Using SevenNet and SevenNet-l3i5, we sought the biaxial strain in the (001) plane at which the volume per atom of TiO (C2/m) comes to 10.995 Å³, with a tolerance of 0.020 Å³. The calculations are limited to -1, 0, +1 and +2 %.

The first run, at 0 %, gives 10.874 Å³. The value so far is too low. Since stretching a crystal usually gives it more volume, the next setting is +2 %, which gives 11.123 Å³. From a straight line through the last two runs, the estimate is +1.0 %. The run at +1 %, nearest to it, gives 11.002 Å³. The target, 10.995 Å³, is met within tolerance, and the search ends.